The question for this entry: at which strain along [0001] under uniaxial stress does the density of ScInCdO4 (R3m) reach 5.575 g/cm³, within 0.006 g/cm³? We answer it with SevenNet-0 calculations in SevenNet. Calculations can be done at -1.5, 0, +1.5 and +3 %, and at no other setting.

Starting point: 0 %, which gives 5.612 g/cm³. Our last value was too high, and since stretching a crystal usually lowers its density, we know where to look next. The run at +1.5 % gives 5.573 g/cm³. The result lies within the tolerance, and we stop the search at this point.